Among 8 crystals that contain lithium, which one has an elastic constant C12 of 75.39 GPa (within 2.00 GPa)? We compute candidates singly with MACE-MPA-0 in MACE. The table below lists the mean nearest-neighbour distance for each candidate, taken from earlier calculations.

| candidate | mean nearest-neighbour distance (Å) |
|---|---|
| Li2LaAl (Heusler) | 3.0116 |
| RbLiBi2O6 (R3) | 2.1862 |
| LiPb (CsCl type) | 3.0963 |
| Li2TaAsO6 (P4/m) | 1.9766 |
| Li9Sn4 (P6_3/mmc) | 2.8001 |
| NaLiNb2O6 (R3) | 1.9751 |
| LiYHf2O6 (P4/mmm) | 2.1926 |
| LiCdPtSn (F-43m) | 2.8539 |

For crystals that contain lithium, earlier results link a larger mean nearest-neighbour distance mostly to a lower elastic constant C12. We pick candidates with this in mind.

The search begins with Li2LaAl and obtains 27.99 GPa. The result falls short of the target. Next comes LiYHf2O6, whose mean nearest-neighbour distance is smaller at 2.1926 Å, and it yields 70.35 GPa. A linear estimate from the last two results suggests a mean nearest-neighbour distance of roughly 2.0952 Å. The closest remaining candidate is RbLiBi2O6 (2.1862 Å), which yields 34.07 GPa. RbLiBi2O6 goes against the rule of thumb and moves away from the target. The mean nearest-neighbour distance alone does not decide, and we go on. We need a smaller mean nearest-neighbour distance and take NaLiNb2O6, with 1.9751 Å. It returns 76.34 GPa. The result satisfies the target 75.39 GPa, so the search ends here. It takes four runs.